**Finding the share of Cd replaced by Hg that gives Cd4TeSeS2 (Amm2) its target transverse speed of sound**

At which share of Cd replaced by Hg does the transverse speed of sound of Cd4TeSeS2 (Amm2) hit 1.40 km/s, within 0.02 km/s? We find out by running PET-OMat-S calculations in UPET. The choice is restricted to the settings we can actually run, which are 0, 25, 50, 75 and 100 %.

Starting point: 50 %, which gives 1.49 km/s. Since the result is too high and a single run gives no direction, we add a run at 0 %, which gives 1.69 km/s.

From the last two runs, a linear estimate lands at about 73 %. The closest setting we can use is 75 %. Result: 1.41 km/s. Close enough to the target of 1.40 km/s, so we are done after three runs.